Goal: find one of 11 bismuth-doped crystals with a substitution energy of 3.1 eV, within 0.2 eV. Candidates are calculated one by one with r2SCAN in the unnamed plane-wave code. Below is the distance to the site's neighbours for each candidate. These values come from earlier calculations.

| candidate | crystal structure | defect | mean distance to neighbours (Å) |
|---|---|---|---|
| MgTe | NiAs type | Bi-doped, cell of 48 atoms | 2.995 |
| CdSnO3 | Pnma | Bi-doped, cell of 40 atoms | 2.183 |
| HgZnTe2 | I-42d | Bi-doped, cell of 32 atoms | 2.758 |
| HfSiN2O | P2_1 | Bi-doped, cell of 30 atoms | 2.177 |
| NiSi2 | fluorite | Bi-doped, cell of 24 atoms | 2.519 |
| CdCu2GeS4 | Pmn2_1 | Bi-doped, cell of 32 atoms | 2.622 |
| Hg2SeS | P3m1 | Bi-doped, cell of 32 atoms | 2.801 |
| SiO2 | P3_221 | Bi-doped, cell of 27 atoms | 2.090 |
| Ca3GeO | Imma | Bi-doped, cell of 30 atoms | 3.409 |
| Cu3SbSe4 | Pmn2_1 | Bi-doped, cell of 32 atoms | 2.737 |
| ZrGeO4 | P4/nbm | Bi-doped, cell of 24 atoms | 2.094 |

Among bismuth-doped crystals, a larger distance to the site's neighbours mostly goes with a lower substitution energy. Earlier results show this, and the search uses it.

First we calculate Bi-doped Hg2SeS. The substitution energy is 1.7 eV. Below the target, so we move to a smaller distance to the site's neighbours. Bi-doped NiSi2 has 2.519 Å and gives 3.2 eV. This crystal meets the target of 3.1 eV. The search ends here.